The aim was to find, among 14 crystals of three elements, one whose minimum direct gap is 4.066 eV to within 0.100 eV, calculating candidates one after another with SCAN+rVV10 in VASP 6.6.1.

Earlier calculations give the mean nearest-neighbour distance of each candidate, listed below.

```
candidate                 mean nearest-neighbour distance (Å)
HfZnN2 (P3m1)                                           2.020
LaVO4 (I4_1/amd)                                        1.836
BeSnP2 (I-42d)                                          2.269
ZrSn3Se8 (P-3m1)                                        2.710
KTaO3 (cubic perovskite)                                2.154
HfSi5N8 (I-4)                                           1.750
Ba4SrO5 (I4/m)                                          2.655
AlAgS2 (P3m1)                                           2.400
AlAgS2 (R-3m)                                           2.353
Al3AsP2 (P-4m2)                                         2.384
Zn3CdSe4 (P-4m2)                                        2.470
Al5GaP6 (P-4m2)                                         2.362
BaCN2 (R-3m)                                            1.622
Cd2HgTe3 (Imm2)                                         2.806
```

The choice is guided by earlier results for crystals of three elements, in which a larger mean nearest-neighbour distance mostly came with a smaller minimum direct gap.

The first candidate is Al3AsP2, whose minimum direct gap comes out as 1.741 eV. Since the result is too low, we chose BaCN2, whose mean nearest-neighbour distance is smaller at 1.622 Å, and obtained 4.044 eV. That is close enough to the target, 4.066 eV, and the search ends with this crystal after two runs.